For AlInO3 (R3c), the maximum zone-centre phonon frequency without LO shift should come to 693.84 cm⁻¹, within 2.00 cm⁻¹. Calculations with LDA in the unnamed code determine the strain along [11-20] under uniaxial stress needed. Calculations are available only at the following settings: -4.5, -3, -1.5 and 0 %.

Starting at −1.5 %, the run gives 701.43 cm⁻¹. The result exceeds the target. A second run at −3 %, needed to find the direction, yields 711.82 cm⁻¹. The last two runs, joined by a straight line, point to about −0.4 %. The run at 0 %, the nearest setting, gives 693.69 cm⁻¹. The search is complete, since the result now meets the target of 693.84 cm⁻¹ within the tolerance. It used three runs.

Each run mentioned so far appears in the table below, listed in the order of calculation.

| strain (%) | max. phonon at Γ, no LO shift (cm⁻¹) |
|---|---|
| −1.5 | 701.43 |
| −3 | 711.82 |
| 0 | 693.69 |